The question is which of 12 crystals of space group R-3m that contain sulfur has a volume per atom of 22.145 Å³, within 0.600 Å³. We calculate the volume per atom one candidate at a time with r2SCAN+D3(BJ) in VASP.

The table gives the mean atomic mass of each candidate, which is known in advance.

| candidate | mean atomic mass (u) |
|---|---|
| Sn2SO3 | 52.91 |
| ZrS2 | 51.78 |
| Bi2TeS2 | 121.94 |
| Bi2Te2S | 141.04 |
| La2Te2S | 113.02 |
| InBi3S6 | 93.41 |
| As4S3 | 56.55 |
| Sc2Te2S | 75.43 |
| Nb2CS2 | 52.39 |
| LiSbS2 | 48.21 |
| PtSeS | 102.04 |
| In2S3 | 65.16 |

Within crystals of space group R-3m that contain sulfur, the volume per atom is mostly larger when the mean atomic mass is higher, based on earlier results. We lean on that here. We start with LiSbS2. Its volume per atom is 19.797 Å³. We fell short, so the next pick has a higher mean atomic mass. That is In2S3, with 65.16 u, giving 22.396 Å³. This is the crystal we were looking for, so the search stops after two runs.